Minimum direct gap as a selection criterion within crystals that contain gallium

This section describes a search among 15 crystals that contain gallium for a minimum direct gap of 3.232 eV, within a tolerance of 0.100 eV. Each candidate was calculated in turn with rSCAN as implemented in VASP. The crystal structures used here had been relaxed beforehand with r2SCAN.

The mean atomic mass of every candidate is known in advance and is listed below.

```
candidate	structure	mean atomic mass (u)
Al2Ga2InN5	R3m	37.83
ScGaO3	P6_3/mmc	32.54
GaIn4BP6	Cm	60.47
GaInAsP	R3m	72.61
GaIn3Te2S2	F222	91.69
Ga5As3P2	Imm2	63.53
ScGaO3	Pnma	32.54
GaInP2	R3m	61.62
ScAl2GaSb4	Cm	81.96
Al2Ga2SbP3	Pm	51.01
Ba3Ga2O6	I4/mmm	58.86
GaAlN2	P3m1	31.18
HfGa4Si2GeO14	Cm	36.83
Al2GaBSb4	Cm	77.69
AlGa3B2N6	Cm	28.48
```

The choice is guided by earlier results for crystals that contain gallium: those with a higher mean atomic mass mostly have a smaller minimum direct gap.

The search begins with Al2Ga2InN5. Its minimum direct gap is 1.367 eV.

The result falls short of the target, which points to a crystal with a lower mean atomic mass. For AlGa3B2N6, with 28.48 u, the value is 3.231 eV.

The search is complete: this is the crystal being looked for.